Among 13 crystals of space group P-6m2, a crystal with a formation energy of -0.4795 eV/atom, within 0.0900 eV/atom, was sought. The formation energy was calculated for one candidate at a time with PBE in CP2K 2026.2. The mean atomic mass of each candidate, known beforehand, is listed below.

```
candidate  mean atomic mass (u)
TaCrWC                    107.2
RhRu5                     101.4
Ta3GeS4O                   84.4
Y4P2O3                     51.7
La2Sc2Si3                  64.6
Zr4ZnGeC2                  65.9
BaSrV2S6                   51.9
Ca3TiBi2C                  85.4
TaNb3C4                    63.5
Au2PdSn                   154.8
AuPd2Sn                   132.1
Sc2ZnSnO6                  37.0
AlAu2PbO4                  86.5
```

Within crystals of space group P-6m2, earlier results link a higher mean atomic mass to a higher formation energy in most cases. The candidates were chosen on this basis. First, La2Sc2Si3 was calculated. The result is -0.3507 eV/atom. Too high. Moving to a lower mean atomic mass, the next candidate is TaNb3C4 (63.5 u), which yields -0.4697 eV/atom. TaNb3C4 meets the target with -0.4697 eV/atom, after two runs.